For HgSe (zinc blende), we want the biaxial strain in the (001) plane that gives a volume per atom of 29.51 Å³ within 0.02 Å³. Calculations with r2SCAN in the unnamed plane-wave code settle this. Keep in mind that runs can be done only at -0.75, 0, +0.75 and +1.5 %.

At +1.5 %, the first result is 29.73 Å³. The current result is too high. We know that stretching a crystal usually gives it more volume, so we move to 0 %, and the value there is 29.55 Å³.

Still short of the target, so we move on to -0.75 %, which gives 29.45 Å³. Between -0.75 % and 0 % the result crosses the target of 29.51 Å³, yet neither setting is close enough. The best we can offer is 0 %, which gives 29.55 Å³. Interpolating linearly between the two gives an estimate of about -0.30 %.